## Search over biaxial strain in the (11-20) plane for the wanted in-plane stress of In2O3 (P3_121)

The question for In2O3 (P3_121) is at which biaxial strain in the (11-20) plane its in-plane stress reaches 1.08 GPa, within 0.20 GPa. We are answering it with PBEsol calculations in VASP 6.6.1. We can carry out the calculations at -1, -0.5, +0.5 and +1 %, and at no other settings.

At +1 %, the starting point, the result is 2.37 GPa.

Our current value is too high, and more stretching needs more tensile stress. That tells us which side to search, so the next setting was -0.5 %, giving -1.28 GPa.

The linear estimate from the two most recent runs is about +0.47 %, so we went to the nearest available setting, +0.5 %. That gives 1.21 GPa.

This is close enough to the target of 1.08 GPa, and we stop after three runs.

The table below lists every run described above, in the order in which it was done.

```
strain (%)  in-plane stress (GPa)
1                            2.37
-0.5                        -1.28
0.5                          1.21
```